Finding the strain along [0001] under uniaxial stress that gives TiSiC2 (P3m1) a desired minimum optical phonon frequency

We want to find the strain along [0001] under uniaxial stress at which TiSiC2 (P3m1) has a minimum optical phonon frequency of 232 cm⁻¹, to within 1 cm⁻¹, using PET-MAD-S 1.6 calculations in UPET. Calculations are available only at the following settings: -1, -0.5, 0, +0.5 and +1 %.

The first run, at 0 %, gives 236 cm⁻¹.
The value is above the target, but a single run does not show the direction, so we try +1 % next and obtain 231 cm⁻¹.
With 231 cm⁻¹ at +1 %, the target of 232 cm⁻¹ is met, and the search ends after two runs.
For reference, an interpolation between the runs gives about +0.800 % for exactly 232 cm⁻¹.